The exercise asked which of 14 crystals of space group P1 that contain phosphorus had a bulk modulus of 73.1 GPa, within 2.0 GPa. The bulk modulus was calculated with PET-OMat-S in UPET, one candidate at a time. Earlier calculations had given the formation energy for every candidate. These values are collected in the following table.

```
candidate       formation energy (eV/atom)
AlGa3In4As4P4                      -0.3044
Al2In4As5P                         -0.3171
ZnCdSn2As2P2                       -0.1480
Al3Ga3AsP5                         -0.5010
Ga6As3PN2                          -0.2957
TaNbP2                             -0.9542
ScAl6Ga3In2P12                     -0.5102
PtPb3P2                            -0.0112
In12Bi2SbAs3P6                     -0.1331
Sc2Al6Ga3InP12                     -0.5603
AlGaBiP                            -0.1086
In4Sb2AsP                          -0.1455
AlGa3Sb2P6                         -0.1708
In4As2PN                           -0.0634
```

Earlier data on crystals of space group P1 that contain phosphorus showed a higher formation energy mostly paired with a lower bulk modulus. The next candidate was chosen with this in mind. The first candidate was PtPb3P2, whose bulk modulus came out as 50.1 GPa. The value lay below the target, so the search moved to a lower formation energy. For AlGa3Sb2P6, with -0.1708 eV/atom, the calculation gave 55.9 GPa. From the last two results, a linear estimate gave a formation energy of about -0.6441 eV/atom. Of those not yet calculated, Sc2Al6Ga3InP12 was nearest at -0.5603 eV/atom. It gave 72.4 GPa. This crystal met the target within the tolerance, and the search ended after three runs.